The exercise asked which of 16 crystals that contain niobium had a density of 8.9 g/cm³, within 0.2 g/cm³. The density was calculated with PBEsol in the unnamed code, one candidate at a time.

The known mean atomic mass of each candidate is given below.

| candidate | structure | mean atomic mass (u) |
|---|---|---|
| Nb3VN4 | Pmm2 | 48.2 |
| HfNb3N4 | I4/mmm | 64.2 |
| NbFeO4 | P2/c | 35.5 |
| TiNb2CN2 | Pm | 45.6 |
| TaNb3Se8 | P2/m | 91.0 |
| NbPb2BiO6 | Amm2 | 81.2 |
| LaNbO4 | P2_1 | 49.3 |
| Nb7V | I4/mmm | 87.7 |
| CaMg14Nb | P-6m2 | 29.6 |
| Nb4Sn3 | I4/mmm | 104.0 |
| NbCo6Ge6 | P6/mmm | 67.9 |
| HfTiNbN3 | Imm2 | 60.2 |
| ZrNbB4 | P6/mmm | 37.9 |
| NbV2Te6 | C2/m | 106.7 |
| Nb5W2 | I4/mmm | 118.9 |
| Hf2NbMo3N6 | P-62m | 68.5 |

For crystals that contain niobium, earlier results indicated that a higher mean atomic mass mostly went with a higher density. We used this to choose among the candidates.

A first run was made for NbFeO4, giving 5.5 g/cm³. Since the value was below the target, the search moved to a higher mean atomic mass with NbPb2BiO6, at 81.2 u, which gave 8.0 g/cm³. Treating the last two results as lying on a straight line suggested a mean atomic mass of about 97.7 u, so Nb4Sn3, with 104.0 u, was calculated next, yielding 9.0 g/cm³. The value was close enough to 8.9 g/cm³, and the search stopped with this crystal.